Screening crystals of three elements for a target Fermi velocity

One candidate at a time, the Fermi velocity is calculated with r2SCAN+rVV10 in VASP until one of 12 crystals of three elements gives 5.581 ×10⁵ m/s within 0.300 ×10⁵ m/s. Structures: relaxed with r2SCAN before these calculations.

The table gives the known mean atomic mass of each candidate.

| candidate | structure | mean atomic mass (u) |
|---|---|---|
| CuAu2Bi | Heusler | 166.62 |
| CuBiTe2 | R-3m | 131.93 |
| NbGaO2 | R-3m | 48.66 |
| TiAlRu2 | P4/mmm | 69.25 |
| VMoN2 | P-3m1 | 43.73 |
| MgInAg2 | Heusler | 88.72 |
| TiCoN2 | P3m1 | 33.70 |
| Cu2AgSn | F-43m | 88.42 |
| TiVN2 | R-3m | 31.71 |
| NiCu2Ag | I-4m2 | 73.41 |
| Al2PtRh | P4/mmm | 87.99 |
| GePb2C | R3m | 124.76 |

The choice of candidate relies on earlier results for crystals of three elements, in which a higher mean atomic mass mostly came with a higher Fermi velocity.

For TiCoN2, calculated first, the result is 3.003 ×10⁵ m/s. Since the value is below the target, TiAlRu2 follows, with its higher mean atomic mass of 69.25 u. It gives 3.959 ×10⁵ m/s. Straight-line estimate: mean atomic mass 129.57 u. Next: CuBiTe2, at 131.93 u. Result 6.163 ×10⁵ m/s. The last two results, joined by a straight line, place the target near a mean atomic mass of 115.38 u. Of the remaining candidates, GePb2C (124.76 u) is closest. Result 5.782 ×10⁵ m/s. This crystal is the one sought. Search complete.